# Tuning the volume per atom of Ta3Nb2N5 (Amm2) by biaxial strain in the (001) plane

This search looks for the biaxial strain in the (001) plane at which the volume per atom of Ta3Nb2N5 (Amm2) hits 10.584 Å³ to within 0.010 Å³, using PET-OMAD-S as implemented in UPET 0.3.1. Runs are possible only at -1, -0.5, 0, +0.5 and +1 %.

A first calculation at 0 % yields 10.654 Å³. The value so far is too high. Since stretching a crystal usually gives it more volume, the next setting to try is -1 %, which gives 10.505 Å³.

A linear estimate from the last two runs points to about -0.47 %. We run at the closest available setting, -0.5 %, and get 10.577 Å³. That is close enough to 10.584 Å³ to count, so the search ends after three runs.